**Which share of Ta replaced by Nb gives TaVN2 (P-6) the density we want**

Goal: find the share of Ta replaced by Nb at which the density of TaVN2 (P-6) is 6.873 g/cm³, give or take 0.200 g/cm³. The calculations are done with PET-MAD-S 1.6 in UPET 0.3.1. Only a fixed set of settings is available for runs, namely 0, 33.3, 66.7 and 100 %.

The first result, at 0 %, is 10.265 g/cm³. The first run already used the setting at one end of the range, and the result came out too high. That leaves only the settings on one side, so the next run uses 33.3 %, which gives 9.103 g/cm³. A linear estimate from the last two runs gives about 97 %. The nearest setting we can use is 100 %, and it gives 6.767 g/cm³. The target of 6.873 g/cm³ is met within the tolerance, and the search ends here.